Films that contain chromium screened by net spin moment per atom

One candidate at a time, PBEsol calculations in VASP give the net spin moment per atom of 12 films that contain chromium until one reaches 1.01 μB, within 0.04 μB.

The mean nearest-neighbour distance of every candidate is known from earlier calculations and listed below.

| candidate | crystal structure | film | mean nearest-neighbour distance (Å) |
|---|---|---|---|
| CrFeSi2(001) | P2_1 | 13.5 Å | 2.2803 |
| Cr2AlAs(100) | P2_1 | 4.7 Å | 2.2665 |
| CrO2(100) | P4_2/mnm | 6.6 Å | 1.8206 |
| Cr2SbAs(100) | Pmn2_1 | 7.3 Å | 2.4943 |
| CrCdSe2(11-20) | R3m | 8.3 Å | 2.4938 |
| CrSb2(001) | Pnnm | 7.9 Å | 2.6385 |
| Cr3NiSb4(10-10) | P-3m1 | 6.8 Å | 2.6040 |
| CrGeTe2(001) | Pnnm | 8.1 Å | 2.7193 |
| Nb2MnCrP2(100) | Pmn2_1 | 7.0 Å | 2.3747 |
| CrCuS2(11-20) | R3m | 6.9 Å | 2.2268 |
| CrAgTe2(11-20) | P-3m1 | 4.2 Å | 2.6844 |
| CrAgS2(11-20) | R3m | 3.5 Å | 2.2965 |

In earlier results on films that contain chromium, mean nearest-neighbour distances and net spin moments per atom mostly rise together: a larger mean nearest-neighbour distance, a larger net spin moment per atom. That guides the choice. The first candidate is CrAgTe2(11-20). Its net spin moment per atom comes out as 0.75 μB. Too low. A crystal with a larger mean nearest-neighbour distance comes next: CrGeTe2(001), at 2.7193 Å. It gives 1.00 μB. Done in two runs: this crystal is the one that was looked for.